The task is to find the share of Ba replaced by Sr that gives Ba3Zr2SnO9 (Cmmm) a lattice parameter b of 17.59 Å, to within 0.01 Å. The lattice parameter b is calculated with r2SCAN in the unnamed code. The available runs are limited to 0, 33.3, 66.7 and 100 %.

The first run, at 0 %, gives 17.70 Å.

With the first run at the edge of the range and its value too high, one side of the range is closed. The next run is at 33.3 %. Its value is 17.59 Å.

The tolerance is satisfied. The search therefore ends.